Here is the search for a transverse speed of sound of 3.9 km/s, within 0.1 km/s, among 10 crystals that contain silicon. The transverse speed of sound was calculated for one candidate at a time, with SevenNet-0+D3(BJ) in SevenNet.

For guidance, the table below gives the known mean atomic mass of each candidate.

\begin{tabular}{lr}
\hline
candidate & mean atomic mass (u) \\
\hline
Zn4SiSnO8 (F-43m) & 38.3 \\
Mg4SiSnO8 (F-43m) & 26.6 \\
Ti5SiN8 (F-43m) & 27.1 \\
Zr2SiSnO8 (Cmm2) & 38.1 \\
Mg4Hf2SiSnN8 (P1) & 44.6 \\
Hf2SiGeO8 (Imm2) & 48.8 \\
In4Si3GeO14 (R-3m) & 38.2 \\
ZnCdSiGeO6 (R3) & 37.4 \\
Mg2HfSiO6 (R3) & 35.1 \\
SiSnPb2O8 (Cmm2) & 57.4 \\
\hline
\end{tabular}

Among crystals that contain silicon, a higher mean atomic mass usually goes with a lower transverse speed of sound, at least in earlier results. That steered which candidates I picked.

The first candidate was ZnCdSiGeO6, with a transverse speed of sound of 2.9 km/s. The value falls short, which calls for a lower mean atomic mass. Mg4SiSnO8, with 26.6 u, gave 4.3 km/s. A linear estimate based on the last two runs points to a mean atomic mass of about 29.7 u, so I took Ti5SiN8, whose mean atomic mass of 27.1 u is the nearest remaining. It gave 4.5 km/s. Ti5SiN8 went the wrong way, contrary to the rule of thumb, which shows that the mean atomic mass is not the whole story. With the result too high, I turned to Mg2HfSiO6, which has a higher mean atomic mass (35.1 u), and obtained 3.9 km/s. This crystal fits the target, so no further candidates needed checking.